**Screening crystals that contain nitrogen by Young's modulus**

This search covers 13 crystals that contain nitrogen. The goal is a Young's modulus of 187.5 GPa, within 10.0 GPa. Each candidate is calculated in turn with SevenNet-l3i5+D3(BJ) in SevenNet 0.13.0. Earlier calculations give the volume per atom for every candidate. They are listed here.

```
candidate,structure,volume per atom (Å³)
Sc8AlGaN10,R-3m,10.75
InBPN,R3m,13.96
CaMg2N2,P-3m1,12.95
ScGaIn4N6,P3,14.72
Ti2N2O,Cmc2_1,16.28
Be2InN2Cl,P-6m2,10.87
Li2C2SN2O,Pm,14.74
YSc4N5,C2/m,11.89
RbInH8N4,P4/n,11.14
LiCdN,P2_1/c,13.41
ScInN2,C2/m,12.02
ZrSi4GeN8,P1,10.74
Y3AlGa2N6,Cm,14.28
```

For crystals that contain nitrogen, earlier data link volume per atom and Young's modulus in opposite directions. A larger volume per atom mostly comes with a lower Young's modulus. The search follows this link. The search starts with YSc4N5. The result is 329.6 GPa. This is too high. So a crystal with a larger volume per atom is next: Y3AlGa2N6, with 14.28 Å³. It gives 106.5 GPa. By a straight line through the last two results, the target lies near a volume per atom of 13.41 Å³. The next candidate is LiCdN, with 13.41 Å³. It gives 57.3 GPa. The result for LiCdN moved away from the target, against the rule of thumb. So the volume per atom is not all that counts. The search goes on. Since the result is too low, the search moves to a smaller volume per atom. The candidate ScInN2, whose volume per atom is 12.02 Å³, gives 254.6 GPa. The linear estimate for the volume per atom is about 12.49 Å³. Of the remaining crystals, CaMg2N2 is closest, at 12.95 Å³. The value is 185.6 GPa. This matches the target of 187.5 GPa within the tolerance. The search ends with this crystal.